For PtSeS (single layer) I look for the biaxial strain in its plane that brings the band gap to 1.464 eV, give or take 0.006 eV, using PBEsol in VASP. Runs are possible at -0.8, 0, +0.8 and +1.6 % only, so I have to work with those points.

At 0 % the first run gives 1.517 eV. Too high, and the direction is unknown after one run. Second run at -0.8 %: 1.534 eV. Moving this way makes it worse, so the next run is at +1.6 % instead. Result: 1.410 eV. A straight line through the last two runs reaches the target at about +0.55 %. The nearest available setting is +0.8 %, which gives 1.463 eV. That is inside the tolerance, and I need no further runs.